We look for the biaxial strain in the (001) plane that brings the Drude plasma energy of YS (rock salt) to 6.969 eV, allowing a deviation of 0.020 eV. Each run uses r2SCAN in the unnamed plane-wave code. Calculations can only be carried out at the following settings: -1.6, -0.8, 0, +0.8 and +1.6 %.

We start at 0 %. The result is 6.892 eV. The first result falls short of the target. A second point is needed to see the direction, so we calculate at +1.6 % and get 6.724 eV.

From a straight line through the two latest points, the target should be near -0.73 %. At -0.8 %, the nearest possible setting, we get 6.967 eV. This meets the target of 6.969 eV within the tolerance, and the search ends.

To close, the runs are gathered in one table, kept in the order in which they were made.

```
strain (%)  Drude plasma energy (eV)
0                              6.892
1.6                            6.724
-0.8                           6.967
```